Our target is a maximum zone-centre vibration frequency of 796.78 cm⁻¹ for SiC (zinc blende), within 10.00 cm⁻¹. We vary the share of Si replaced by Sn and calculate each setting with PBE in VASP. We restrict the search to 0, 25, 50, 75 and 100 %, since these are the only settings at which a run is possible.

The first run, at 100 %, gives 609.06 cm⁻¹. Our first choice is the setting at one end of the range, and the result is too low. Only one side is left to search. We continue with 75 %, which gives 670.57 cm⁻¹. A straight line through the last two runs reaches the target at about 24 %. The nearest available setting is 25 %, which gives 771.67 cm⁻¹. The last step goes the right way but not far enough, so we move on to 0 %. It gives 802.57 cm⁻¹. This is within the tolerance, so the search stops here. Between the runs, an interpolation places exactly 796.78 cm⁻¹ at about 4.7 %.

Here are all the runs from this section, in the order we carried them out.

```
share replaced (%)  max. vibration at Γ (cm⁻¹)
100                                     609.06
75                                      670.57
25                                      771.67
0                                       802.57
```